### A target mean nearest-neighbour distance for Be2C (antifluorite) and the pressure that yields it

The mean nearest-neighbour distance of Be2C (antifluorite) depends on the pressure. We look for the pressure that gives 1.860 Å, within 0.003 Å. For this we run r2SCAN calculations in VASP. Only a fixed set of settings is available. These are 0, 5, 10, 15 and 20 GPa.

The first setting tried is 15 GPa. It yields 1.834 Å. The last result was too low. The next step follows from the fact that pressure usually brings the atoms closer together. We therefore try 10 GPa. The run gives 1.846 Å. A linear estimate from the last two runs points to about 4.2 GPa. We take the nearest setting, 5 GPa. The result is 1.859 Å. This result matches 1.860 Å within the tolerance. So the search is complete.